Target: a volume per atom of 13.993 Å³, within 0.700 Å³, among 13 crystals of three elements. Method: PBE in the unnamed code, one candidate per run. Known values of the mean atomic mass for the candidates are as follows.

```
candidate           mean atomic mass (u)
GaIn3O6 (R3)                        51.0
Ni2AuSn (P4_2/mmc)                 108.3
Cu4P2O9 (P-1)                       30.7
GeSnO4 (Imm2)                       42.6
TaNbP2 (Imm2)                       84.0
Cd2SeS (Pmc2_1)                     84.0
NbCo2Ni (Pmm2)                      67.4
ZrGeO4 (P4/mmm)                     38.0
Mg2SnO4 (Imma)                      33.0
FeCoPd2 (Pmmm)                      81.9
Al3InSb4 (R3m)                      85.4
Ni6Sn2B (P-62m)                     66.7
TiV4Si3 (I4/mcm)                    42.0
```

The choice of candidates is guided by a trend seen in earlier results for crystals of three elements: where the mean atomic mass is higher, the volume per atom is mostly larger as well.

The first candidate is GaIn3O6, with a volume per atom of 12.370 Å³.

The result lies below the target, which points to a higher mean atomic mass. The next candidate is Ni6Sn2B, with 66.7 u, and it gives 12.700 Å³.

Since the value is too low, the next crystal should have a higher mean atomic mass. The choice is FeCoPd2, at 81.9 u, and it yields 13.621 Å³.

The result matches the target of 13.993 Å³ within the tolerance, and this crystal is the one sought. The search ends after three runs.